At which thickness of a film with (10-10) faces does ZnTe (wurtzite) have an ionisation energy of 5.39 eV, to within 0.01 eV? Calculations with PBEsol in Quantum ESPRESSO are used to answer this. We can run the calculations at 3.7, 7.4, 11.1 and 14.8 Å, and at no other settings.

The first run, at 14.8 Å, gives 5.14 eV. Too low at the extreme setting means the remaining settings are all on one side. The next run uses 7.4 Å and returns 5.21 eV. The last change moved toward the target without reaching it, and 3.7 Å, further on, gives 5.39 eV. With this result inside the tolerance, no further runs are needed.